**Adjusting biaxial strain in the (001) plane to reach a set volume per atom for Mn6AlGa (Cmmm)**

Question: at which biaxial strain in the (001) plane does the volume per atom of Mn6AlGa (Cmmm) reach 12.37 Å³, within 0.02 Å³? Answered by calculations with PBEsol in VASP. Runs can be set up at 0, +0.8, +1.6 and +2.4 %. Intermediate settings are not possible.

At 0 % the first run gives 11.94 Å³.
Value too low at this point. Because stretching a crystal usually gives it more volume, the correction points toward +1.6 %. Run at +1.6 %: 12.22 Å³.
Straight-line estimate: +2.46 %. Next run at the nearest available setting, +2.4 %. Result 12.37 Å³.
Search complete after three runs: +2.4 %, with 12.37 Å³.